The aim was to find the pressure at which the lattice parameter a of Al5InAs3N3 (P3m1) reached 3.183 Å, within 0.010 Å. Calculations with PBE+D3(BJ) in VASP were used to answer this. Calculations could be carried out only at 0, 2, 4, 6 and 8 GPa.

Starting at 0 GPa, the calculated value was 3.266 Å. Because pressure usually shortens the lattice parameters, a result that was too high indicated which side to search next. The workflow ran 4 GPa and obtained 3.211 Å.

A linear estimate from the last two runs put the target at about 6.0 GPa, so the next run was made at the nearest available setting, 6 GPa. It gave 3.181 Å. This was within the tolerance of the target, and the search ended after three runs.